Which of 12 crystals that contain oxygen has a Young's modulus of 89.1 GPa within 6.0 GPa is determined by MACE-MPA-0 calculations in MACE 0.3.16, one candidate at a time.

From earlier calculations, the candidates have the following volumes per atom.

| candidate | structure | volume per atom (Å³) |
|---|---|---|
| Hf2TiWO8 | C222 | 13.5 |
| SiGe6O8 | F-43m | 16.0 |
| MgZn5O6 | Cm | 12.4 |
| KTi2AlO6 | Amm2 | 16.8 |
| BaSrHfSnO6 | P4/nmm | 14.4 |
| Ca2TiSnO6 | P4/mmm | 12.6 |
| NbO2 | P4_2/mnm | 12.2 |
| Hf2InCuO6 | R3 | 12.8 |
| ZrGeO4 | R-3m | 10.4 |
| Ba2NbBiO6 | P4/mmm | 16.4 |
| RbBiO2 | R-3m | 19.3 |
| ZnAl2In2CdO8 | Imm2 | 12.0 |

Earlier results for crystals that contain oxygen show that those with a larger volume per atom mostly have a lower Young's modulus, which guides the choice.

The search begins with Ba2NbBiO6, at 128.7 GPa. This is too high, so a crystal with a larger volume per atom is next: RbBiO2, at 19.3 Å³. It gives 87.7 GPa. This crystal satisfies the target within tolerance and is the one sought.